The search looks among 12 films that contain gold for one with a work function of 4.15 eV ± 0.06 eV. Candidates are calculated one by one with PBEsol in VASP.

Values of mean nearest-neighbour distance from earlier calculations are available for all candidates and are shown in the following table.

| candidate | crystal structure | film | mean nearest-neighbour distance (Å) |
|---|---|---|---|
| MgAl2AgAu2(10-10) | P-3m1 | 15.5 Å | 2.647 |
| In4CdAu(110) | – | 9 Å, Cd at the surface | 2.867 |
| AuSn(10-10) | NiAs type | 15.0 Å | 2.791 |
| AgAu2(0001) | CdI2 type | 14.1 Å | 2.862 |
| AlAg6Au(111) | – | 9 Å, Al at the surface | 2.826 |
| Au5Pd3Pt2(11-20) | – | 7 Å, Pt at the surface | 2.703 |
| In3Au2Sn(11-20) | R3m | 9.3 Å | 2.812 |
| Cu2Ag3Au5(11-20) | – | 7 Å, Cu at the surface | 2.625 |
| LuAu(110) | CsCl type | 12.3 Å | 2.948 |
| Ca2Au2Pb(100) | P4/mbm | 11.9 Å | 2.922 |
| AuBi2(111) | – | 8 Å, Bi at the surface | 3.021 |
| CoAuSb4(110) | P2/m | 9.5 Å | 2.479 |

Earlier results for films that contain gold show that those with a larger mean nearest-neighbour distance mostly have a smaller work function. This guides the choice of candidates.

1. The first candidate is AlAg6Au(111), with a work function of 4.74 eV.
2. Since the value is above the target, the next candidate has a larger mean nearest-neighbour distance: LuAu(110) at 2.948 Å, giving 3.62 eV.
3. A linear estimate from the last two results points to a mean nearest-neighbour distance near 2.890 Å. The closest remaining candidate is In4CdAu(110), at 2.867 Å, with 4.11 eV.

This is the crystal the search was looking for.